Looking through crystals that contain niobium for a given longitudinal speed of sound

Which of these 10 crystals that contain niobium has a longitudinal speed of sound of 4.5 km/s, within 0.1 km/s? I answered this with PET-MAD-S 1.6 calculations in UPET 0.3.1, one candidate after another.

For each candidate the table gives the known mean atomic mass.

| candidate | mean atomic mass (u) |
|---|---|
| TiNbB (P3m1) | 50.5 |
| NbMo (CsCl type) | 94.4 |
| HfNb2Mo3N6 (P3m1) | 61.3 |
| Ta2NbRu4W (P4mm) | 130.4 |
| HfNbC2 (P4/mmm) | 73.9 |
| TaNbPd2 (Pccm) | 121.7 |
| K6TaNbSe8 (R3) | 71.3 |
| Nb3WSi2 (C2) | 86.5 |
| Nb4P3C (P3m1) | 59.6 |
| NbP (I4_1md) | 61.9 |

In earlier results for crystals that contain niobium, the mean atomic mass and the longitudinal speed of sound mostly move in opposite directions, with a higher mean atomic mass usually meaning a lower longitudinal speed of sound. This guides my choice. I start with TiNbB, which gives 6.2 km/s. That is too high, so I take a crystal with a higher mean atomic mass: Nb3WSi2, with 86.5 u. It gives 6.0 km/s. Too high, so I move to a higher mean atomic mass and pick Ta2NbRu4W (130.4 u). The result is 4.4 km/s. The result is close enough to 4.5 km/s, which makes this the crystal I was after.